## MnTe (NiAs type): setting the band gap by biaxial strain in the (0001) plane

Using GPAW 26.7.0 with SCAN, runs for MnTe (NiAs type) at different values of biaxial strain in the (0001) plane are made until the band gap comes within 0.020 eV of 0.535 eV. No relaxation was part of these runs. The structures had already been relaxed with PBE. Runs can be done at -3, -2, -1 and 0 % only.

First run at 0 %: 0.600 eV. With the starting run at the edge of the range and its value too high, all remaining candidates lie on one side. Result for -1 %: 0.531 eV. That is within tolerance, so the search stops here.